## A target surface energy among films that contain selenium

Among 9 films that contain selenium, we look for one with a surface energy of 0.226 J/m² within 0.010 J/m², calculating the surface energy with PBE+D3(BJ) in CP2K for one candidate at a time. Previous calculations already determine the mean nearest-neighbour distance for every candidate, which the table summarises.

| candidate | crystal structure | film | mean nearest-neighbour distance (Å) |
|---|---|---|---|
| Rb2Se(111) | antifluorite | 18.4 Å | 3.4802 |
| Ga2Se3(010) | Cc | 11.7 Å | 2.3884 |
| CdSe(10-10) | wurtzite | 3.7 Å | 2.6132 |
| ZnCdSeS(11-20) | R3m | 4.1 Å | 2.3615 |
| LaBiSe2O(100) | P4/nmm | 8.2 Å | 2.5409 |
| Hg2TeSe(110) | Pmc2_1 | 11.6 Å | 2.6907 |
| RbLuSe2(11-20) | R-3m | 4.2 Å | 2.8992 |
| AlAgSeS(010) | Cc | 12.5 Å | 2.3555 |
| BiSb3Te4Se2(010) | Cm | 4.2 Å | 2.7361 |

The choice follows a trend from earlier results for films that contain selenium: where the mean nearest-neighbour distance is larger, the surface energy is mostly lower.

Our first calculation, for LaBiSe2O(100), gives a surface energy of 0.683 J/m². Since the result is too high, the next candidate has a larger mean nearest-neighbour distance. We choose Rb2Se(111) (3.4802 Å) and obtain 0.227 J/m². The value lies within the tolerance, so this is the crystal in question and no further candidates need checking.